The question is at which biaxial strain in the (10-10) plane the density of states near the Fermi level of Sc (hcp) reaches 2.043 states/eV per atom, within 0.006 states/eV per atom. Calculations with r2SCAN in the unnamed plane-wave code provide the answer. Only the settings 0, +0.75, +1.5 and +2.25 % can be examined, as the runs are restricted to these values.

A first run at 0 % produces 1.931 states/eV per atom. With the first run placed at one end of the range of settings and its result too low, the remaining candidates all lay on one side, and the following run, at +1.5 %, gave 2.003 states/eV per atom. According to a linear estimate from the last two runs, the target lies near +2.33 %. At +2.25 %, the nearest setting available, the calculation yields 2.042 states/eV per atom. That result falls within the tolerance, which brought the search to an end.

The runs described above are listed in the following table in the order in which they were carried out.

| strain (%) | DOS within 0.2 eV of the Fermi level (states/eV per atom) |
|---|---|
| 0 | 1.931 |
| 1.5 | 2.003 |
| 2.25 | 2.042 |